Tuning the mean nearest-neighbour distance of TiSiC2 (P3m1) by strain along [0001] under uniaxial stress

To find the strain along [0001] under uniaxial stress at which TiSiC2 (P3m1) had a mean nearest-neighbour distance of 1.922 Å, within 0.001 Å, a series of PET-OMAD-S calculations was run in UPET. Runs were possible at -2, -1, 0, +1 and +2 % and at no intermediate or further settings.

The first value obtained, at -2 %, was 1.915 Å.

The value so far was too low. Since stretching a crystal usually moves its atoms apart, the next run used -1 %, which gave 1.919 Å.

A straight line through the last two runs reached the target at about -0.3 %. The nearest available setting was 0 %, which gave 1.922 Å.

Since this fell within the tolerance, the search stopped after three runs.